**Band gap of RbAlO2 (Fd-3m) as a function of biaxial strain in the (001) plane**

The task: find the biaxial strain in the (001) plane at which the band gap of RbAlO2 (Fd-3m) comes to 3.32 eV, within 0.01 eV. The runs use PBEsol in Quantum ESPRESSO 7.5. Only a limited set of settings is available. It consists of 0, +0.8, +1.6 and +2.4 %.

The search begins at 0 %, with a result of 3.37 eV. Because the first run sat at the end of the range and came out too high, only one side can be searched. +1.6 % is tried next. It yields 3.27 eV. Draw a straight line through the last two results. It hits the target at about +0.80 %. We run the nearest setting, +0.8 %, and get 3.33 eV. That is close enough to 3.32 eV. The search stops after three runs.